Finding the thickness of a film with (11-20) faces at which ScZn2Te3H (P-6m2) reaches a target electron affinity

We want an electron affinity of 4.257 eV for ScZn2Te3H (P-6m2), within 0.020 eV. The setting to change is the thickness of a film with (11-20) faces. All runs are r2SCAN calculations in the unnamed plane-wave code. Before these calculations, all structures had been relaxed with PBEsol. The available settings are 3.9, 5.8, 7.8 and 9.7 Å. Runs at any other setting are not possible.

The first setting is 3.9 Å. It gives 4.740 eV.

The first run used the setting at one end of the range, and its result was too high. Only settings on one side remain. The next run uses 5.8 Å and gives 4.488 eV.

The last step went the right way, but not far enough. So we go on to 7.8 Å. It gives 4.484 eV.

Still not there. We continue in the same direction to 9.7 Å, which gives 4.245 eV.

The value matches 4.257 eV within the tolerance, and no further run is needed.